Among 11 films that contain beryllium, one is sought whose minimum direct gap equals 4.6 eV within 0.2 eV. The candidates are calculated one after the other with r2SCAN in VASP. The values of mean nearest-neighbour distance from earlier calculations are collected in the following table.

| candidate | crystal structure | film | mean nearest-neighbour distance (Å) |
|---|---|---|---|
| MgBe2As2(11-20) | P-3m1 | 11.3 Å | 2.34 |
| BeO(001) | P4_2/mnm | 10.8 Å | 1.58 |
| BeCd4Te3Se2(010) | Cm | 8.6 Å | 2.53 |
| MgBeHgS3(11-20) | P3m1 | 5.8 Å | 2.23 |
| BeS(10-10) | wurtzite | 11.8 Å | 2.06 |
| MgBeSe2(11-20) | P3m1 | 9.7 Å | 2.29 |
| Zn2BeSeS2(010) | Imm2 | 11.1 Å | 2.19 |
| ZnBeCdSe3(11-20) | P3m1 | 7.9 Å | 2.34 |
| Be4CdSe2S3(11-20) | R3m | 3.6 Å | 2.08 |
| BeF2(0001) | P3_121 | 10.4 Å | 1.51 |
| BeSe(110) | zinc blende | 3.7 Å | 2.13 |

The choice is guided by earlier results for films that contain beryllium: where the mean nearest-neighbour distance is larger, the minimum direct gap mostly takes a smaller value. The search begins with Zn2BeSeS2(010). Its minimum direct gap is calculated to be 3.2 eV. The value is too low. Taking BeS(10-10) next, whose mean nearest-neighbour distance is 2.06 Å and thus smaller, gives 4.6 eV. As this agrees with the target value of 4.6 eV within the tolerance, this crystal is the one sought.